Finding the biaxial strain in the (001) plane that gives MgGa2O4 (spinel) a chosen density

Here the density of MgGa2O4 (spinel) should come out at 5.108 g/cm³, within 0.007 g/cm³. The unknown is the biaxial strain in the (001) plane. We search for it with PET-MAD-S 1.6+D3(BJ) runs in UPET. Calculations can be run at 0, +1.5, +3 and +4.5 %, and at no other setting.

To begin, we take 0 %. This yields 5.255 g/cm³. The result so far is too high. Physics gives a guide here: stretching a crystal usually lowers its density. Following it, we choose +1.5 % and obtain 5.204 g/cm³. On a straight line through the last two results, the target lies at about +4.3 %. At +4.5 %, the nearest available setting, we get 5.109 g/cm³. This is within the tolerance, so the search ends.